This entry tracks a search over strain along [100] under uniaxial stress for Co4Cu (Cm). The target is a volume per atom of 10.49 Å³ within 0.01 Å³, and each run uses PBEsol in VASP. We can run at -3, -2, -1 and 0 %, with nothing in between.

At 0 %, the first calculation returns 10.53 Å³. Because stretching a crystal usually gives it more volume, a value that is too high means stepping toward -2 %. Result: 10.45 Å³. Drawing a straight line through the two latest results puts the target at about -1.0 %, so -1 % is used as the nearest available setting. Result: 10.49 Å³. Close enough to 10.49 Å³. Done after three runs.